The question is which of 10 crystals of space group P6/mmm has an elastic constant C11 of 161.2 GPa, within 20.0 GPa. The elastic constant C11 is calculated for one candidate at a time with PBE in the unnamed code.

Here is the volume per atom for each candidate, taken from earlier calculations:

```
candidate,volume per atom (Å³)
CaPd5,18.414
LaLuRh6B4,13.473
LaZn3Si2,18.474
Zr3NbB8,10.008
MoO3,15.208
LiMgC12,8.780
LiAgC12,13.211
Co6MoSi6,11.642
ZrBe5,10.385
HfBe5,10.160
```

Earlier results show that, for crystals of space group P6/mmm, those with a larger volume per atom mostly have a lower elastic constant C11. The choice of candidates follows this.

For the first calculation I took ZrBe5. The result is 248.1 GPa.

This is too high. Going to a larger volume per atom leads to LiAgC12, at 13.211 Å³, which gives 604.1 GPa.

Against the trend, LiAgC12 ends up further from the target. That means the volume per atom does not account for everything. Since the result is too high, I moved to a crystal with a larger volume per atom, namely LaZn3Si2 (18.474 Å³), which gives 114.8 GPa.

A straight line through the last two results puts the target at a volume per atom of about 17.975 Å³. Of the remaining candidates, CaPd5 is closest, at 18.414 Å³, and it gives 173.6 GPa.

This crystal matches the target within tolerance, which ends the search.